Which of 11 crystals that contain selenium has a band gap of 1.784 eV, within a tolerance of 0.200 eV? To answer this, the band gap of individual candidates is calculated in turn with PW91 in SIESTA. Structural relaxation had been carried out beforehand with r2SCAN, and the resulting structures were used without further change.

The mean atomic mass of each candidate is already known and is listed in the following table.

| candidate | structure | mean atomic mass (u) |
|---|---|---|
| Cd2TeSe | R-3m | 107.8 |
| K2CdSe2O6 | R-3m | 40.4 |
| Rb2CdSe2O6 | R-3m | 48.8 |
| Mg4ZnHgSe2S4 | Cm | 54.1 |
| Zn5HgSe2S4 | Cm | 67.8 |
| ZrHfSe4 | Cmmm | 97.6 |
| Na2CdSe2O6 | R-3m | 37.5 |
| Tl2CdSe2O6 | R-3m | 70.5 |
| Mg3Zn2HgSe2S4 | Cm | 57.5 |
| Sn4Pb2Se5S | Cm | 109.7 |
| ZnCd7Se8 | P3m1 | 92.8 |

Among crystals that contain selenium, a higher mean atomic mass has generally been found to accompany a smaller band gap in earlier results. The selection of candidates is guided accordingly. For ZrHfSe4, the first crystal considered, the band gap comes out as 0.000 eV. The result is below the target, which points to a crystal with a lower mean atomic mass. For Zn5HgSe2S4, with a mean atomic mass of 67.8 u, the value obtained is 1.080 eV. Drawing a straight line through the two most recent results, the target corresponds to a mean atomic mass of roughly 48.4 u. Among the candidates left, Rb2CdSe2O6, with 48.8 u, lies closest, and its calculation gives 3.777 eV. Linear estimation from the two latest results indicates a mean atomic mass of about 62.8 u. Of those remaining, Mg3Zn2HgSe2S4 (57.5 u) is the nearest, and it gives 1.501 eV. A linear estimate from the last two results puts the target near a mean atomic mass of 56.4 u. The closest remaining candidate is Mg4ZnHgSe2S4 (54.1 u), which yields 1.724 eV. The result matches the target of 1.784 eV within the tolerance, so this crystal is identified as the one sought.